Target ionisation energy among films that contain lead

We look among 10 films that contain lead for an ionisation energy of 4.63 eV within 0.06 eV, calculating one candidate after another with PBEsol in Quantum ESPRESSO. Known band gaps of the candidates, from earlier calculations:

| candidate | crystal structure | film | band gap (eV) |
|---|---|---|---|
| PbO2(001) | rutile | 3.4 Å | 1.1 |
| Pb5TeSe4(100) | C2/m | 12.6 Å | 0.6 |
| SnPb4Se5(110) | I4/mmm | 6.1 Å | 0.9 |
| Cd2Pb3Te2S3(11-20) | R3m | 4.2 Å | 1.7 |
| Sn4PbSe5(100) | I4/mmm | 4.2 Å | 1.2 |
| Pb4TeSeS2(100) | C2/m | 14.0 Å | 1.1 |
| CsPbBr3(010) | Pnma | 9.1 Å | 3.2 |
| SnPbSe2(11-20) | R-3m | 4.3 Å | 1.2 |
| PbBrF(100) | P4/nmm | 10.4 Å | 2.8 |
| CdPbSe2(11-20) | R-3m | 8.3 Å | 1.0 |

The choice is guided by earlier results for films that contain lead: a larger band gap mostly means a higher ionisation energy.

First: Pb4TeSeS2(100), giving 5.36 eV. Too high. Next is Pb5TeSe4(100), whose band gap is smaller (0.6 eV). Result: 4.63 eV. This crystal is therefore the answer, found after two runs.